**Finding the share of Ti replaced by Hf that gives TiW (Cmmm) the wanted lattice parameter c**

The lattice parameter c of TiW (Cmmm) should come to 4.391 Å, within 0.003 Å. I searched for the share of Ti replaced by Hf that does this, using LDA in VASP. We can only run it at 0, 6.25, 12.5 and 25 %.

At 12.5 %, the result was 4.397 Å. That is too high. One run doesn't tell which way to go, so I ran a second one at 0 %. It gave 4.348 Å.

The runs at 0 % and 12.5 % bracket the target. Next was 6.25 %, in between. That gave 4.381 Å. 6.25 % and 12.5 % are neighbours among the settings. The target of 4.391 Å lies between their results, but neither is within the tolerance. The closest is 12.5 %, with 4.397 Å. A straight line between the two reaches the target at about 10.2 %.